Among 16 crystals that contain aluminium, we look for an effective electron mass of 0.22 mₑ, allowing 0.02 mₑ. Candidates are calculated one after another with r2SCAN in VASP.

Earlier calculations provide the following band gaps for the candidates.

| candidate | band gap (eV) |
|---|---|
| Al2SbAs (Pmn2_1) | 1.13 |
| Y2AlBN4 (Cm) | 2.17 |
| Al2GaInN4 (P3m1) | 1.51 |
| KHf2AlO6 (P4/mmm) | 0.56 |
| AlIn5WO12 (P1) | 2.91 |
| AlIn3AsP3 (P3m1) | 1.07 |
| AlGa2N3 (I-4m2) | 2.90 |
| AlIn7N8 (Cm) | 0.47 |
| AlCd2AgTe4 (Amm2) | 0.63 |
| Sc5AlN6 (R32) | 1.04 |
| MgHfAl2O6 (R32) | 4.51 |
| ZrAlAgTe4 (I-4) | 1.18 |
| AlAgHg2S4 (I-42m) | 0.85 |
| Al2Ag2SO3 (C2) | 1.31 |
| BaAl2B2O7 (R32) | 5.26 |
| InAlSb2 (R3m) | 0.84 |

For crystals that contain aluminium, earlier results suggest that the effective electron mass is mostly larger where the band gap is larger, and the search follows this trend.

InAlSb2 comes first, and its effective electron mass is 0.06 mₑ. Since the value falls short, we try Al2GaInN4, whose band gap is larger at 1.51 eV. It gives 0.23 mₑ. This crystal is the one we were looking for, and the search ends here after two runs.